The aim is to find the share of N replaced by As at which AlGa2N3 (Pm) attains a bulk modulus of 86 GPa (tolerance 1 GPa). Calculations with PET-OMat-S in UPET 0.3.1 are used to answer this. Results can be obtained at 33.3, 66.7, 83.3 and 100 %. Intermediate or additional settings are not available.

The run at 100 % returns 62 GPa.
An extreme setting was used for the first run, and the resulting value fell short of the target. The remaining settings all lie on one side of it. Of these, 83.3 % came next and gave 69 GPa.
From the last two runs, a linear estimate puts the target at approximately 43 %. The nearest setting that can be used is 33.3 %, which gives 86 GPa.
This meets the target within the tolerance. The search concludes after three runs.